This search concerns BeO (P4_2/mnm) and its volume per atom. The target is 7.43 Å³, with a tolerance of 0.02 Å³. The setting to vary is the biaxial strain in the (110) plane, and the runs use r2SCAN in the unnamed plane-wave code. Runs can be carried out at 0, +1.5, +3 and +4.5 % and at no other settings.

The first run is at 0 %. It gives 7.11 Å³. The last value was too low. It is known that stretching a crystal usually gives it more volume. We therefore try +1.5 %. With this setting the result is 7.27 Å³. By a linear estimate, the target lies at about +3.0 %. We take the nearest available setting, +3 %. The result is 7.43 Å³. This value, 7.43 Å³ at +3 %, lies within the tolerance. The search ends here after three runs.